### Biaxial strain in the (010) plane at which Zn3Pt3Sn2 (Pmm2) attains the wanted mean nearest-neighbour distance

At which biaxial strain in the (010) plane does the mean nearest-neighbour distance of Zn3Pt3Sn2 (Pmm2) come to 2.6388 Å, within 0.0010 Å? This is answered by PBEsol calculations carried out in VASP. Only -2, -1, 0, +1 and +2 % are supported as settings for new runs.

At -2 %, a value of 2.6261 Å is obtained.

It is known that stretching a crystal usually moves its atoms apart. With the current value too low, 0 % was therefore chosen next, and 2.6428 Å was obtained.

As the target is bracketed by -2 % and 0 %, the intermediate setting -1 % is taken. It gives 2.6360 Å.

The search ends without a match. The results for -1 % and 0 %, which are adjacent settings, bracket 2.6388 Å, yet both fall outside the tolerance. -1 % comes closest, at 2.6360 Å. Linear interpolation places the target at roughly -0.6 %.